# Effective electron mass of crystals of four elements: screening for a target value

Which of 11 crystals of four elements has an effective electron mass of 0.37 mₑ, within 0.02 mₑ? The effective electron mass is calculated with SCAN in VASP 6.6.1, one candidate at a time.

For reference, the minimum direct gap of each candidate, known from previous calculations, is tabulated here.

```
candidate           minimum direct gap (eV)
BaNa2SiSe4 (I-42m)                      2.7
BaNa2SiS4 (I-42m)                       3.4
ScAl2GaN4 (P4/mmm)                      1.2
MgAl2SnO6 (R32)                         2.2
AlTlAsP (R3m)                           0.4
AlIn4AsP4 (Imm2)                        1.1
ZrAl2PbO6 (R32)                         3.1
TaPb2BiO6 (C2/m)                        2.5
CaHfPb2O6 (P4mm)                        2.0
Ba2ZrTiO6 (Fm-3m)                       2.8
Al2GaInO6 (P-3m1)                       3.5
```

Among crystals of four elements, earlier results indicate that a larger minimum direct gap mostly goes with a larger effective electron mass. The choice of candidates was guided by this.

1. AlTlAsP is calculated first: 0.04 mₑ.
2. This is too low, so a crystal with a larger minimum direct gap is taken next: ScAl2GaN4, with 1.2 eV. It gives 0.28 mₑ.
3. The value falls short of the target. A larger minimum direct gap is chosen, that of CaHfPb2O6 (2.0 eV), giving 0.28 mₑ.
4. Since the result is too low, MgAl2SnO6 follows, its minimum direct gap being larger at 2.2 eV. It gives 0.36 mₑ.

This crystal is the one sought, and the search ends here.